This memo tracks a search over 10 crystals of space group C2/m. Target density of states near the Fermi level: 0.16 states/eV per atom, within 0.02 states/eV per atom. Runs use LDA in VASP, one crystal at a time. Before these calculations, the structures were relaxed with rVV10.

Known mean atomic mass for all candidates:

```
candidate,mean atomic mass (u)
SiSeBr2,66.72
TaPtSe2S2,99.68
Pt2MoS6,75.39
PtWSe2S2,100.16
TaPt2S6,84.83
B2AsN,27.64
VPtSe2S2,78.01
AlBSb2,70.33
NbPtSe2S2,85.01
AlBAs2,46.91
```

Earlier results for crystals of space group C2/m show that a higher mean atomic mass mostly goes with a higher density of states near the Fermi level. This guides the choice.

First candidate: NbPtSe2S2. Its density of states near the Fermi level is 0.59 states/eV per atom. Above target. Next candidate: B2AsN, whose mean atomic mass is lower at 27.64 u. Result: 0.15 states/eV per atom. The target was 0.16 states/eV per atom. This crystal meets it, so the search stops.